## Choosing among crystals that contain tungsten by their densities

Among 9 crystals that contain tungsten, we look for one with a density within 0.40 g/cm³ of 9.73 g/cm³. Calculations with PET-OMat-S in UPET are run for one candidate at a time. The mean atomic mass of every candidate is already known and is listed below.

| candidate | structure | mean atomic mass (u) |
|---|---|---|
| Nb3WMo2C3 | P3m1 | 77 |
| WMoTeO9 | P2/m | 46 |
| TiIr2WO8 | Immm | 62 |
| ZrHfW4 | F-43m | 168 |
| TiW | R3 | 116 |
| Ti4Ni2WMoSi8 | Cm | 51 |
| TaW3 | P4/mmm | 183 |
| TiAl2Co2W | P-4m2 | 67 |
| LaWN3 | R3c | 73 |

In crystals that contain tungsten, as earlier results show, the density is mostly higher where the mean atomic mass is higher. This points to which candidate to take. We begin with TiW. Its density comes out as 11.73 g/cm³. Too high. A lower mean atomic mass should help, so the next candidate is LaWN3, with a mean atomic mass of 73 u. It gives 9.22 g/cm³. The linear estimate from the last two results is a mean atomic mass of about 82 u. Of the crystals left, Nb3WMo2C3, at 77 u, is nearest, and it gives 9.50 g/cm³. No further crystals need to be checked, since this one is within the tolerance of the target.